Among 15 films that contain antimony, we look for a crystal whose surface energy equals 0.67 J/m² within 0.03 J/m². Each candidate is calculated in turn with PBE in VASP.

The table below lists the mean nearest-neighbour distance of each candidate from earlier calculations.

```
candidate	crystal structure	film	mean nearest-neighbour distance (Å)
Ga2SbAs(010)	Pmc2_1	7.3 Å	2.549
BiSbTe3(100)	Immm	4.6 Å	2.835
InAu2SnSb2(11-20)	R3m	4.8 Å	2.788
AlSb(110)	zinc blende	8.7 Å	2.683
BaMg2Sb2(10-11)	P-3m1	7.4 Å	2.908
Al3SbAs2(100)	I-4m2	6.3 Å	2.516
CdSb2(100)	Pna2_1	22.7 Å	2.836
AlInSbAs(110)	P222_1	13.1 Å	2.594
Ge2BiSbTe5(010)	Cm	12.3 Å	2.830
NiSb2(001)	Pnnm	9.7 Å	2.491
CdSb4(010)	P2_1/c	12.1 Å	2.866
Al2SbAs(11-20)	R3m	6.3 Å	2.526
MnPtSb(110)	half-Heusler	6.6 Å	2.638
AgSbTeSe(11-20)	P3m1	6.4 Å	2.677
Al3Ga3Sb3As2P(10-10)	P31m	12.5 Å	2.493
```

For films that contain antimony, earlier results link a larger mean nearest-neighbour distance to a lower surface energy in most cases, which directs the search.

A first calculation for AlSb(110) gives 0.54 J/m². The value falls short of the target, and we choose AlInSbAs(110), whose mean nearest-neighbour distance is smaller at 2.594 Å. It gives 0.42 J/m². The calculation for AlInSbAs(110) runs against the rule of thumb and moves away from the target, so factors besides mean nearest-neighbour distance play a role. We continue. To bring the value up, we select NiSb2(001), whose mean nearest-neighbour distance of 2.491 Å is smaller, and obtain 0.83 J/m². The straight line through the last two results meets the target at a mean nearest-neighbour distance of about 2.531 Å, so Al2SbAs(11-20), with 2.526 Å, comes next. It gives 0.60 J/m². A linear estimate from the last two points suggests a mean nearest-neighbour distance near 2.515 Å. The closest remaining candidate is Al3SbAs2(100), at 2.516 Å, giving 0.66 J/m². This crystal therefore matches the target of 0.67 J/m², and the search stops after five runs.